For In4P3N (R3m), the thickness of a film with (11-20) faces is varied until the electron affinity equals 4.64 eV within 0.04 eV. All runs use r2SCAN in the unnamed code. The crystal structures had been relaxed with a different method, PBE, before these calculations. Only the settings 4.1, 6.1, 8.1 and 10.2 Å can be used for runs.

First, 6.1 Å is tried, giving 4.44 eV. Too low. Since one run does not show which way to go, 4.1 Å is tried next and gives 3.78 eV.

The last change moved away from the target, so the other side is tried: at 10.2 Å, 4.62 eV is obtained. This result lies within the tolerance, so no further runs are needed. Total: three runs.

All runs described above are listed below in the order in which they were made.

| thickness (Å) | electron affinity (eV) |
|---|---|
| 6.1 | 4.44 |
| 4.1 | 3.78 |
| 10.2 | 4.62 |